### Screening crystals that contain iridium for a target density of states near the Fermi level

Among 15 crystals that contain iridium, a crystal with a density of states near the Fermi level of 0.706 states/eV per atom, within 0.040 states/eV per atom, was sought. Candidates were calculated one after another using PBEsol in Quantum ESPRESSO. Values of mean nearest-neighbour distance for each candidate, taken from earlier calculations, were as follows.

\begin{tabular}{lrr}
\hline
candidate & structure & mean nearest-neighbour distance (Å) \\
\hline
Ir4SiGe & P-6m2 & 2.51 \\
Al2Ir & I4\_1/amd & 2.58 \\
AgIrRu2 & C2/m & 2.64 \\
Ir2N & antifluorite & 2.30 \\
NbIr & P4/mmm & 2.78 \\
Ti3IrSi4 & Pm & 2.47 \\
PtIrSi2 & P2\_1/m & 2.40 \\
IrRuSi4 & R-3m & 2.45 \\
Co3Ir4Ru & P2 & 2.59 \\
IrRu & P4/mmm & 2.68 \\
NiIrSi2 & P4mm & 2.35 \\
Ir3Mo7 & P3m1 & 2.73 \\
Al5Rh4Ir & P4/m & 2.57 \\
Cu2RhIr & P3m1 & 2.57 \\
Ti4Au3Ir & P4/mmm & 2.72 \\
\hline
\end{tabular}

The choice was guided by earlier results for crystals that contain iridium: in most of them, a larger mean nearest-neighbour distance came with a higher density of states near the Fermi level.

Al2Ir was calculated first and gave 0.395 states/eV per atom. To bring the value up toward the target, Ti4Au3Ir was taken next for its larger mean nearest-neighbour distance of 2.72 Å. The result was 1.407 states/eV per atom. A straight line through the last two results put the target at a mean nearest-neighbour distance of about 2.62 Å. Of the remaining candidates, AgIrRu2 came nearest, with 2.64 Å, and it gave 1.329 states/eV per atom. The value was too high. The search moved to a smaller mean nearest-neighbour distance with Co3Ir4Ru (2.59 Å), which gave 1.271 states/eV per atom. The search ended without a match. Based on the results so far and the rule that guided the search, the wanted crystal was expected to have a mean nearest-neighbour distance between 2.58 Å and 2.59 Å, but none of the untried candidates fell in that range. The closest result was that of Al2Ir, at 0.395 states/eV per atom.